Finding the pressure that gives CaSe (rock salt) the wanted lattice parameter a

In this exercise, the pressure is varied until the lattice parameter a of CaSe (rock salt) lies within 0.0090 Å of 5.7596 Å. The lattice parameter a is calculated with PBEsol in Quantum ESPRESSO. Runs can only be set up at the following settings: 0, 1.5, 3 and 6 GPa.

The first run, at 0 GPa, gives 5.8625 Å.

So far the result is too high, and it is known that pressure usually shortens the lattice parameters. The search therefore continues with 3 GPa and obtains 5.7618 Å. Since this is within the tolerance, no further runs are needed. In total the search took two runs.